# Setting the lattice parameter c of ZrAl3 (I4/mmm) by adjusting the share of Zr replaced by Hf

Which share of Zr replaced by Hf brings the lattice parameter c of ZrAl3 (I4/mmm) to 17.128 Å, give or take 0.008 Å? The calculations below, done with MACE-MPA-0 in MACE, settle it. Keep in mind that calculations could only be done for 0, 25, 50, 75 and 100 %.

Starting at 25 %, the result is 17.175 Å.
Since the value is too high and a single point gives no direction, I tried 50 % next, which gives 17.128 Å.
That is within tolerance of the target, so the search stops here.